Which of 8 crystals that contain titanium has an effective electron mass of 0.29 mₑ, within 0.01 mₑ? The effective electron mass is calculated with LDA in FLEUR, one candidate at a time. The crystal structures had been relaxed beforehand with PBE. For each candidate, the band gap from previous calculations is given in the table below.

| candidate | structure | band gap (eV) |
|---|---|---|
| TiSnPb2O6 | Fm-3m | 2.5 |
| Ca2TiPbO6 | Fm-3m | 1.9 |
| TiSiO4 | P-42_1m | 1.5 |
| BaTiSnPbO6 | F-43m | 2.7 |
| CaTi2SnO6 | P4/mmm | 1.6 |
| CaTiO3 | cubic perovskite | 1.8 |
| Sr2TiPbO6 | Fm-3m | 1.6 |
| SrTiO3 | cubic perovskite | 1.7 |

In earlier results for crystals that contain titanium, the effective electron mass is mostly smaller when the band gap is larger. This relation is used to select the next candidate. The first candidate is CaTi2SnO6, with a calculated effective electron mass of 0.60 mₑ. Too high. Moving to a larger band gap, the next candidate is CaTiO3 (1.8 eV), with a result of 0.55 mₑ. The result is too high. The next candidate, TiSnPb2O6, has a larger band gap (2.5 eV) and gives 0.29 mₑ. The result agrees with the target of 0.29 mₑ within the tolerance. The search ends with this crystal.